Problem: which of the 11 crystals of space group P6_3/mmc that contain oxygen has a band gap of 3.426 eV, to within 0.100 eV? The band gap is calculated with HSE03 in VASP, one candidate at a time. The crystal structures had previously been relaxed with PBEsol.

The mean atomic mass, already known for each candidate, is listed below.

| candidate | mean atomic mass (u) |
|---|---|
| TiO2 | 26.6 |
| GaCuO2 | 41.3 |
| ScInO3 | 41.6 |
| K3Mo2BrO7 | 38.5 |
| K3Mo2IO7 | 42.2 |
| AlAgO2 | 41.7 |
| K3Mo2ClO7 | 35.1 |
| AlCuO2 | 30.6 |
| SrMnO3 | 38.1 |
| MgO | 20.2 |
| GaAgO2 | 52.4 |

Among crystals of space group P6_3/mmc that contain oxygen, a higher mean atomic mass has mostly gone with a smaller band gap in earlier results, and we use this to choose. The calculation for GaAgO2, taken first, gives 1.859 eV. The value is too low. Moving to a lower mean atomic mass, K3Mo2BrO7 (38.5 u) gives 4.057 eV. A linear estimate from the last two results gives a mean atomic mass of roughly 42.5 u. The closest remaining candidate is K3Mo2IO7, at 42.2 u, which gives 3.633 eV. Result: no crystal found. On the evidence so far and the rule behind the search, the mean atomic mass of the crystal sought is expected to lie between 42.2 u and 52.4 u. The remaining candidates all fall outside this range. For reference, the closest value was 3.633 eV, obtained for K3Mo2IO7.